We have 9 crystals of space group P2/m to choose from. We want one with a band gap of 1.01 eV, give or take 0.04 eV. Each candidate is calculated in turn with r2SCAN in VASP 6.6.1. The structures used here come from an earlier relaxation with r2SCAN+D3(BJ).

The table below gives the known mean atomic mass of each candidate.

```json
[
  {"candidate": "Zr2HfTiSe8", "mean atomic mass (u)": 86.7},
  {"candidate": "TaReMo2S8", "mean atomic mass (u)": 68.0},
  {"candidate": "ZrPtS4", "mean atomic mass (u)": 69.1},
  {"candidate": "TaReSn2S8", "mean atomic mass (u)": 71.8},
  {"candidate": "GaCuBr4", "mean atomic mass (u)": 75.5},
  {"candidate": "GaCuCl4", "mean atomic mass (u)": 45.8},
  {"candidate": "NbPtTe4", "mean atomic mass (u)": 133.1},
  {"candidate": "TaSnSe4", "mean atomic mass (u)": 102.6},
  {"candidate": "ZnCdH4O4", "mean atomic mass (u)": 24.6}
]
```

Earlier results for crystals of space group P2/m link the two properties the opposite way: a higher mean atomic mass mostly comes with a smaller band gap. This holds for crystals of space group P2/m, and we use it to guide the choice.

The first candidate is TaSnSe4. Its band gap comes out as 0.00 eV. Too low. The next candidate should have a lower mean atomic mass. We choose TaReMo2S8, whose mean atomic mass is 68.0 u, and get 0.00 eV. We are below the target. So we look for a lower mean atomic mass. ZnCdH4O4, at 24.6 u, gives 2.56 eV. From the last two results, a straight line points to a mean atomic mass of roughly 50.9 u. We take GaCuCl4, with 45.8 u, as the closest. It gives 1.02 eV. That is close enough to 1.01 eV. This crystal is the one we wanted.